Finding a crystal with a given elastic constant C44 among crystals of space group I-4m2

Which of 13 crystals of space group I-4m2 has an elastic constant C44 of 34 GPa, within 4 GPa? We calculated the elastic constant C44 one candidate at a time with PBEsol in the unnamed code.

Earlier calculations provide the mean nearest-neighbour distance for the candidates, as summarised in the table.

| candidate | mean nearest-neighbour distance (Å) |
|---|---|
| SrCuAgGe2 | 2.685 |
| HfTi2TaN4 | 2.142 |
| SrCuPdGe2 | 2.649 |
| ZrHf2TiN4 | 2.213 |
| NbVC | 2.024 |
| Hf2TiTaN4 | 2.186 |
| CaCoNiSi2 | 2.417 |
| MgHg4Se5 | 2.631 |
| CuAg2Sn | 2.854 |
| Cd5TeSe2S2 | 2.603 |
| SiGe9 | 2.441 |
| Hf2SiGeO8 | 1.761 |
| Cu2AgRu | 2.646 |

Earlier results for crystals of space group I-4m2 show that those with a larger mean nearest-neighbour distance mostly have a lower elastic constant C44, which guides the choice among these candidates.

The first candidate is NbVC, whose elastic constant C44 comes out as 85 GPa. This is too high, so we turned to a crystal with a larger mean nearest-neighbour distance: CaCoNiSi2, whose mean nearest-neighbour distance is 2.417 Å, gives 86 GPa. The result for CaCoNiSi2 moved away from the target, against the rule of thumb, so the mean nearest-neighbour distance is clearly not all that counts. We continued the search nonetheless. Since the result is too high, we chose CuAg2Sn, whose mean nearest-neighbour distance is larger at 2.854 Å, and obtained 37 GPa. The target, 34 GPa, is thus matched within the tolerance, and the search ends with this crystal after three runs.